# Setting the maximum zone-centre phonon frequency without LO shift of CoRh (WC type) through the biaxial strain in the (10-10) plane

For CoRh (WC type), the aim is to find the biaxial strain in the (10-10) plane at which the maximum zone-centre phonon frequency without LO shift becomes 288 cm⁻¹, within 3 cm⁻¹. This was done with SevenNet-l3i5, using SevenNet 0.13.0. I should say that runs are possible at -2.4, -1.2, 0, +1.2 and +2.4 % and at nothing in between.

The first run, at 0 %, gave 315 cm⁻¹. This is above the target, but a single run doesn't show which way to move. A second run at +1.2 % gave 302 cm⁻¹.

Going by a straight line through the last two points, the target should be reached near +2.5 %. The nearest available setting, +2.4 %, gave 288 cm⁻¹. With 288 cm⁻¹ at +2.4 %, the target is met. In all, this took three runs.